**A survey of films with (110) faces for a target electron affinity**

Which of 15 films with (110) faces attains an electron affinity of 2.673 eV, within a tolerance of 0.100 eV? Candidates are calculated in turn, at the LDA level in GPAW. Previous calculations provide the mean nearest-neighbour distance for all of the candidates. These values are given below.

\begin{tabular}{lrrr}
\hline
candidate & crystal structure & film & mean nearest-neighbour distance (Å) \\
\hline
SiO2(110) & I-4 & 6.2 Å & 1.584 \\
Na2S(110) & antifluorite & 15.8 Å & 2.730 \\
Ga2SbP(110) & – & 8 Å, Sb at the surface & 2.378 \\
CsCl(110) & CsCl type & 8.4 Å & 3.412 \\
ZnSe(110) & zinc blende & 9.8 Å & 2.371 \\
RbKCl2(110) & P4/mmm & 9.4 Å & 3.065 \\
SnPb2TeSe2(110) & I4/mmm & 9.2 Å & 2.946 \\
BaS(110) & rock salt & 8.9 Å & 2.987 \\
LiCl(110) & rock salt & 5.4 Å & 2.430 \\
AlAs(110) & zinc blende & 4.0 Å & 2.377 \\
CaO(110) & rock salt & 13.3 Å & 2.279 \\
GaP(110) & zinc blende & 11.5 Å & 2.336 \\
BeSe(110) & zinc blende & 5.4 Å & 2.153 \\
CdF2(110) & fluorite & 7.5 Å & 2.238 \\
ZnGeAs2(110) & I-42d & 7.9 Å & 2.383 \\
\hline
\end{tabular}

Among films with (110) faces, a larger mean nearest-neighbour distance has generally gone together with a smaller electron affinity in earlier results. The search makes use of this. For AlAs(110), the first crystal calculated, the electron affinity is 3.970 eV. Being too high, the result points towards a larger mean nearest-neighbour distance. The choice falls on Na2S(110) (2.730 Å), which gives 2.605 eV. This crystal therefore meets the requirement, and the search is complete.